Adjustment of the uniaxial stress of FeB (Pnma) by variation of the strain along [001] under uniaxial stress

For FeB (Pnma), the strain along [001] under uniaxial stress is to be found at which the uniaxial stress comes to -2.0 GPa, with a tolerance of 0.4 GPa. The runs are done with MACE-MPA-0 in MACE. No settings other than -1, -0.5, +0.5 and +1 % are accessible for the runs.

At +0.5 %, a value of 1.8 GPa is found in the first run. It is known that more stretching needs more tensile stress. With the current value too high, the search was therefore moved to -0.5 %, which gave -1.9 GPa. The target of -2.0 GPa is reached within the tolerance. No further settings were tried.